At which biaxial strain in the (001) plane does the in-plane stress of ZrCo2Si2 (I4/mmm) come to -8.424 GPa, within 0.700 GPa? The following runs with PBEsol in VASP settle this. Calculations are available only at the following settings: -2, -1, +1 and +2 %.

At +2 %, the first calculation gives 6.237 GPa. The next run uses -1 %. It was chosen because the value so far is too high and because more stretching needs more tensile stress. The result is -3.865 GPa.

The linear estimate from the last two runs is about -2.4 %, so the next run is at -2 %, the nearest available setting. It gives -8.075 GPa. Since this is close enough to -8.424 GPa, within the tolerance, no further runs are needed. The search took three runs in total.